Target band gap for ZnO (wurtzite): search over thickness of a film with (11-20) faces

Task: find the thickness of a film with (11-20) faces at which the band gap of ZnO (wurtzite) reaches 2.948 eV, within 0.020 eV. Each run calculates the band gap with HSE06@PBE in GPAW 26.7.0. All calculations use structures relaxed earlier with PBE. The available settings are 4.9, 6.6, 8.2 and 9.9 Å. Runs at other settings are not possible.

A first run at 9.9 Å yields 2.848 eV.

The first run was made at an end of the range, and its value falls short of the target. This leaves settings on one side only, and 6.6 Å, run next, gives 3.077 eV.

With the target between the results at 6.6 Å and 9.9 Å, the run at 8.2 Å gives 2.946 eV.

With this result inside the tolerance, the search for 2.948 eV is complete.

The complete list of runs, in chronological order, is as follows.

| thickness (Å) | band gap (eV) |
|---|---|
| 9.9 | 2.848 |
| 6.6 | 3.077 |
| 8.2 | 2.946 |